Question: which of the 14 crystals that contain aluminium has a band gap of 1.6 eV, within 0.2 eV? I calculate the band gap with HSE06@PBE in GPAW, one candidate at a time. The structures were relaxed beforehand with PBEsol, not with the method used here.

The mean atomic mass of each candidate, known before the search:

| candidate | structure | mean atomic mass (u) |
|---|---|---|
| Al2Ga3P5 | Imm2 | 41.8 |
| Al2Ga2PN3 | Pm | 33.3 |
| AlInSe3 | C2/m | 75.7 |
| Al2GaIn3As4P2 | P1 | 69.1 |
| CaZrAl2O6 | R32 | 28.1 |
| AlIn2SbP2 | Imm2 | 73.4 |
| Al2In2AsP3 | Fmm2 | 56.4 |
| AlHSe2 | Pnma | 46.5 |
| Al4AsP3 | I-42m | 34.5 |
| Al5InSb6 | Pmm2 | 81.7 |
| Al2GaIn3As4P2 | Pm | 69.1 |
| Al4As3P | P-43m | 45.5 |
| Al3InO6 | Pc | 29.2 |
| AlB3N4 | Amm2 | 14.4 |

For crystals that contain aluminium, earlier results suggest that the band gap is mostly smaller where the mean atomic mass is higher. I pick candidates on that basis. First candidate: AlHSe2. Its band gap comes out as 3.0 eV. Above target, so I go to Al2GaIn3As4P2 (P1), with a higher mean atomic mass of 69.1 u, and get 1.5 eV. This is the crystal I was looking for, and the search ends after two runs.